Calculations with mBJ in VASP, one candidate at a time, look for an effective hole mass of 1.23 mₑ within 0.07 mₑ among 13 crystals that contain carbon. Before these calculations, all structures were relaxed with PBEsol. Each candidate's band gap is already known from earlier calculations:

| candidate | band gap (eV) |
|---|---|
| SrCN2 (R-3m) | 5.5 |
| MgCd2C3N6 (C2/m) | 4.1 |
| CdCO3 (R-3c) | 5.5 |
| Si5Ge5SnC (Cm) | 0.7 |
| SiC (zinc blende) | 2.3 |
| HfSiC2 (P6_3mc) | 1.7 |
| ZrSiC2 (P6_3mc) | 1.2 |
| CaC2 (I4/mmm) | 2.6 |
| Si4GeSn3C8 (R3m) | 1.6 |
| Mg2CdC3N6 (C2/m) | 4.3 |
| HfHgCO (P3m1) | 1.3 |
| Na2Zn2SeC (P4mm) | 1.6 |
| SiCO4 (Cmmm) | 3.3 |

Among crystals that contain carbon, those with a larger band gap have mostly had a larger effective hole mass in earlier results, which guides the search.

For SiC, the first candidate, effective hole mass is 0.51 mₑ. Below the target, so a larger band gap is tried next. MgCd2C3N6, at 4.1 eV, gives 1.02 mₑ. Linear estimate: band gap of about 4.8 eV. Closest remaining candidate Mg2CdC3N6 (4.3 eV) gives 1.20 mₑ. The search ends with Mg2CdC3N6 at 1.20 mₑ, meeting 1.23 mₑ after three runs.